Which of 11 crystals of space group P4/mmm has an elastic constant C44 of 59.7 GPa, within 3.0 GPa? The elastic constant C44 is calculated with PET-OMAD-S in UPET, one candidate at a time.

Below is the volume per atom of each candidate, taken from earlier calculations.

```
candidate  volume per atom (Å³)
InAg6Au                   17.19
Ti2RuMo                   14.67
CdPtTeSe                  21.68
GaInTe2                   26.86
Sr2ScNbO6                 13.14
Li2PbAsN                  15.99
BeHgS2                    16.89
Ba2TiMoO6                 12.76
Sr2ScVO6                  12.19
RhRe                      13.94
Sr2ScTaO6                 13.15
```

For crystals of space group P4/mmm, earlier results link the volume per atom to the elastic constant C44: where the volume per atom is larger, the elastic constant C44 is mostly lower. The choice of candidates follows this. The first candidate is CdPtTeSe, with an elastic constant C44 of 12.5 GPa. With the value too low, the next candidate is InAg6Au, with a smaller volume per atom (17.19 Å³). It yields 45.3 GPa. A straight line through the last two results puts the target at a volume per atom of about 15.22 Å³. Ti2RuMo comes nearest among those left, at 14.67 Å³, and gives 42.9 GPa. Against expectation, Ti2RuMo gives a value further from the target. The volume per atom is not the whole story, and further candidates follow. Since the value is below the target, Sr2ScTaO6 is chosen for its smaller volume per atom of 13.15 Å³. Its result is 62.0 GPa. This crystal meets the target of 59.7 GPa, so the search stops here.